## Screening crystals of space group Pmm2 that contain silicon for longitudinal speed of sound

Among 14 crystals of space group Pmm2 that contain silicon, the one sought has a longitudinal speed of sound of 3.7 km/s, allowing 0.2 km/s. Its longitudinal speed of sound is obtained candidate by candidate with MACE-MPA-0 in MACE.

From earlier calculations, the volume per atom of every candidate is already known:

<table>
<tr><th>candidate</th><th>volume per atom (Å³)</th></tr>
<tr><td>Zr2Pt2SiGe3</td><td>17.4</td></tr>
<tr><td>Ni2SiGe</td><td>12.4</td></tr>
<tr><td>Hf2TiNbSi8</td><td>15.4</td></tr>
<tr><td>NiIrSiGe</td><td>13.5</td></tr>
<tr><td>TiNbV2Si8</td><td>13.7</td></tr>
<tr><td>SiGeSnPb2C3</td><td>18.6</td></tr>
<tr><td>Pd2SiGe</td><td>15.0</td></tr>
<tr><td>ZrTi2VSi8</td><td>14.5</td></tr>
<tr><td>Zr2TiNbSi8</td><td>15.7</td></tr>
<tr><td>Hf3Si2Ge2SnO16</td><td>10.7</td></tr>
<tr><td>La4Mn3RuSi4</td><td>21.2</td></tr>
<tr><td>Si2Ge3Pb2C</td><td>22.8</td></tr>
<tr><td>Si2Ge3Sn2C</td><td>21.6</td></tr>
<tr><td>NiIrSi2</td><td>12.6</td></tr>
</table>

Among crystals of space group Pmm2 that contain silicon, a larger volume per atom has mostly gone with a lower longitudinal speed of sound in earlier results, and the search uses this to choose. The search opens with Pd2SiGe, whose longitudinal speed of sound comes out as 4.5 km/s. With the result too high, Zr2Pt2SiGe3 is chosen for its larger volume per atom of 17.4 Å³. It returns 4.5 km/s. Since the result exceeds the target, SiGeSnPb2C3 follows, its volume per atom being larger at 18.6 Å³. The result is 4.2 km/s. On a straight line through the previous two results, the target falls at a volume per atom of about 20.6 Å³. Next is La4Mn3RuSi4 (21.2 Å³), giving 3.7 km/s. This is the crystal the search was looking for, found after four runs.